# The biaxial strain in the (001) plane at which Ca2In2O5 (Ima2) reaches the wanted in-plane stress

Our aim was to tune the biaxial strain in the (001) plane until the in-plane stress of Ca2In2O5 (Ima2) came within 0.200 GPa of -1.587 GPa. All runs were done in MACE 0.3.16 with MACE-MPA-0. The calculations could be done at -1, -0.5, +0.5 and +1 % only.

The run at -1 % comes out at -2.087 GPa. So far the value is too low. We know that more stretching needs more tensile stress, so the next step was -0.5 %, which gave -1.023 GPa. So the search ends without a match. The results for the neighbouring settings -1 % and -0.5 % bracket -1.587 GPa, but both are outside the tolerance. We report -1 %, which is closest with -2.087 GPa. A straight-line estimate between the two gives about -0.77 %.